Finding the strain along [0001] under uniaxial stress that gives Zn4Hg4SeS7 (P3m1) a chosen maximum zone-centre phonon frequency without LO shift

Using Stillinger-Weber in LAMMPS 22 Jul 2025, we look for the strain along [0001] under uniaxial stress that brings the maximum zone-centre phonon frequency without LO shift of Zn4Hg4SeS7 (P3m1) to 457.70 cm⁻¹, within 3.00 cm⁻¹. Keep in mind that the settings are fixed in advance. Only -4.5, -3, -1.5 and 0 % can be used.

We start at -3 %. This gives 469.00 cm⁻¹. We are above the target, but one run cannot tell us the direction. A second run at -4.5 % gives 498.48 cm⁻¹. Since the last step went the wrong way, the next run is at -1.5 %, on the other side. The result is 455.90 cm⁻¹. With this result close enough to 457.70 cm⁻¹, the search ends after three runs.